At which thickness of a hydrogen-capped film with (110) faces does the ionisation energy of SiGe (zinc blende) come to 4.476 eV? The answer is found by calculations with PBE in VASP. A deviation of up to 0.010 eV is accepted. Runs are possible only at the following settings: 4, 9.9, 15.9 and 21.8 Å.

The starting setting is 4 Å. The calculated value there is 5.042 eV. With 15.9 Å, the second run gives 4.472 eV. It is chosen because the first run, made at the end of the range, gave a value that is too high. Only one side of the range was left to search. The run at 15.9 Å gives 4.472 eV. This meets the target of 4.476 eV. The search took two runs.